Looking among point defects in crystals that contain silicon for one with the wanted maximum gap near the Fermi level

Using r2SCAN+rVV10 in VASP 6.6.1, the maximum gap near the Fermi level of 8 point defects in crystals that contain silicon is calculated one at a time until one comes to 2.3 eV, within 0.1 eV.

For reference, these are the distances to the site's neighbours of the candidates, known from earlier calculations:

| candidate | crystal structure | defect | mean distance to neighbours (Å) |
|---|---|---|---|
| CuSiO3 | Pmma | Ag-doped, cell of 40 atoms | 2.0698 |
| Si3Ge4Sn | P-43m | Sb-doped, cell of 32 atoms | 2.6178 |
| ZnSiN2 | Pna2_1 | 25% Ga | 1.9200 |
| La2SiO5 | P2_1/c | Sb-doped, cell of 32 atoms | 1.9576 |
| TiSi6C7 | R3m | 5.56% Al | 1.9913 |
| Si5Ge3 | Cmm2 | 10% Ga | 2.3924 |
| Si4SnC5 | Cm | P-doped, cell of 30 atoms | 2.1581 |
| NaLiSi2Ge2N6 | Cm | 16.7% C | 1.8756 |

The choice was guided by earlier results for point defects in crystals that contain silicon, where those with a larger distance to the site's neighbours mostly had a smaller maximum gap near the Fermi level. The first calculation, for P-doped Si4SnC5, gave 0.8 eV. That is too low, so the next candidate has a smaller distance to the site's neighbours: NaLiSi2Ge2N6 with 16.7% C, with 1.8756 Å. It gave 2.4 eV. Since that is close enough to 2.3 eV, this crystal is the one the search was meant to find, and the search ends after two runs.